At which biaxial strain in the (0001) plane does the density of Rb3As (P6_3/mmc) reach 3.24 g/cm³, within 0.01 g/cm³? Calculations with MACE-MPA-0 in MACE 0.3.16 are used to find out. Runs can be done only at -2, -1, 0, +1 and +2 %, and at no other settings.

The search opens with a run at 0 %. The result is 3.14 g/cm³. So far the result is too low, and stretching a crystal usually lowers its density. That points to -2 %, and the run there gives 3.24 g/cm³. This result is within tolerance, and the search is done.